Tuning the lattice parameter b of CaCd2C3N6 (C2/m) by varying the share of N replaced by O

The task is to find the share of N replaced by O that gives CaCd2C3N6 (C2/m) a lattice parameter b of 11.0002 Å within 0.0200 Å. Each run is a PET-OMat-S calculation in UPET. We can run the calculations at 0, 5.56, 8.33 and 16.67 % and at no other setting.

The first run is at 8.33 % and gives 11.0381 Å.

The value is above the target. With a single point the direction is unknown, so I tried 5.56 % next, which gives 10.9957 Å.

With this result inside the tolerance, the search is complete after two runs.